Which of the point defects in crystals that contain molybdenum comes closest to a target change in volume per atom

Among 15 point defects in crystals that contain molybdenum, which one reaches a change in volume per atom of 1.192 %, within 0.200 %? Candidates are calculated one by one with PET-OMat-S+D3(BJ) in UPET.

Here is the distance to the site's neighbours for each candidate, taken from earlier calculations:

| candidate | crystal structure | defect | mean distance to neighbours (Å) |
|---|---|---|---|
| W3MoSe8 | Pmm2 | Br-doped, cell of 24 atoms | 2.5960 |
| WMo3Se3S5 | Pm | As-doped, cell of 24 atoms | 2.5674 |
| W2Mo2Se5S3 | P3m1 | Bi-doped, cell of 36 atoms | 2.8150 |
| Mo2TeSe2S | P3m1 | 12.5% As | 2.5525 |
| WMoSe3S | P3m1 | Sb-doped, cell of 36 atoms | 2.6822 |
| W2Mo2Se3S5 | P3m1 | 16.7% I | 2.8022 |
| W2Mo2Se7S | Cm | 25% V | 2.4778 |
| WMoSe2S2 | P3m1 | Cl-doped, −1.5% biaxial strain in the (0001) plane, cell of 24 atoms | 2.4556 |
| WMoSe4 | P-6m2 | Al-doped, cell of 24 atoms | 2.5455 |
| W2Mo3Se7S3 | Cm | As-doped, cell of 30 atoms | 2.5632 |
| W3MoS8 | Pmm2 | Se-doped, cell of 24 atoms | 2.5244 |
| WMo3TeSe7 | Cm | S-doped, cell of 24 atoms | 2.4100 |
| Mo2TeS3 | Cm | P-doped, cell of 24 atoms | 2.4567 |
| Mo4SeS7 | P3m1 | 14.3% N | 2.0322 |
| WMoS4 | Pmma | Re-doped, cell of 24 atoms | 2.3931 |

Among point defects in crystals that contain molybdenum, a larger distance to the site's neighbours mostly goes with a larger change in volume per atom, at least in earlier results. That is a useful guide here.

1. I began with As-doped WMo3Se3S5 and got a change in volume per atom of -0.778 %.
2. That is too low, so a crystal with a larger distance to the site's neighbours comes next: W2Mo2Se3S5 with 16.7% I, whose distance to the site's neighbours is 2.8022 Å. It gives 1.328 %.

It falls within the tolerance, so the crystal has been found.